For MgZn2Sn3O6 (Pm), the task is to find the biaxial strain in the (001) plane at which the minimum direct gap comes to 1.54 eV, give or take 0.01 eV. The runs were done with PBE+D3(BJ) in Quantum ESPRESSO. One thing to be aware of is that the setting cannot be varied freely. Runs are possible at -1.5, -1, -0.5 and 0 % and at no other values.

I started at 0 %, which gives 1.61 eV. Starting at an extreme setting has a useful consequence here: the value was too high, so every remaining candidate lies on the same side. The next run used -0.5 % and returned 1.54 eV. Since this is within the tolerance, the search is finished, with two runs in total.